Here the task is to find, among 8 films that contain aluminium, a crystal with a band gap of 1.434 eV, within 0.060 eV. The band gap is calculated in GPAW 26.7.0 with r2SCAN, candidate by candidate. For each candidate the mean nearest-neighbour distance is already known from earlier work of this kind and appears in the table that follows.

| candidate | crystal structure | film | mean nearest-neighbour distance (Å) |
|---|---|---|---|
| AlIn2As3(100) | I-4m2 | 10.5 Å | 2.5398 |
| Zr3Al(0001) | P6_3/mmc | 7.5 Å | 2.9920 |
| AlCuRu(110) | half-Heusler | 4.0 Å | 2.4264 |
| LuAl3(0001) | P6_3/mmc | 4.6 Å | 2.7225 |
| Al2GaAs3(11-20) | P3m1 | 4.0 Å | 2.3887 |
| Al2Pd(311) | antifluorite | 3.6 Å | 2.4329 |
| AlP(110) | zinc blende | 9.7 Å | 2.3419 |
| NaAlGe(100) | P4/nmm | 12.4 Å | 2.7392 |

Earlier results for films that contain aluminium show that those with a larger mean nearest-neighbour distance mostly have a smaller band gap. This relation guides the choice among the candidates.

The search starts with Al2Pd(311), which gives 0.000 eV. The value falls short of the target, so the search moves to a smaller mean nearest-neighbour distance, taking AlP(110) (2.3419 Å). Its result is 1.404 eV. This crystal is therefore the one sought, and the search ends.